## Screening crystals that contain selenium for a target effective electron mass

One by one, 13 crystals that contain selenium can be calculated with PBEsol in VASP. The question is which of them has an effective electron mass of 0.31 mₑ, within 0.04 mₑ. From earlier calculations, the minimum direct gap of each candidate is already known:

| candidate | structure | minimum direct gap (eV) |
|---|---|---|
| Mg6TeSe2S3 | Cm | 2.0 |
| Zn2Cd2Te2SeS | P3m1 | 0.6 |
| Mg4Cd4Te7Se | P3m1 | 1.1 |
| K2Ag2TeSe | P4mm | 0.5 |
| Mg5ZnSe6 | C2/m | 1.3 |
| Lu2Se3 | R-3c | 2.1 |
| Zn2TeSe | Pmn2_1 | 0.8 |
| CdPb2Te2Se | P3m1 | 1.3 |
| MgSe2O5 | C2/c | 3.5 |
| LaYSe3 | P3m1 | 1.6 |
| Na2Se | Pn-3m | 1.4 |
| SrPb3Se2S2 | R-3m | 0.7 |
| Cd2SeSO6 | Pm | 3.3 |

Earlier results for crystals that contain selenium show that those with a larger minimum direct gap mostly have a larger effective electron mass. This guides the choice of the next candidate.

We begin with Zn2Cd2Te2SeS. Its effective electron mass comes out as 0.09 mₑ.

The result lies below the target. We move to a crystal with a larger minimum direct gap, Mg5ZnSe6 (1.3 eV), and get 0.30 mₑ.

This crystal meets the target, and the search stops here.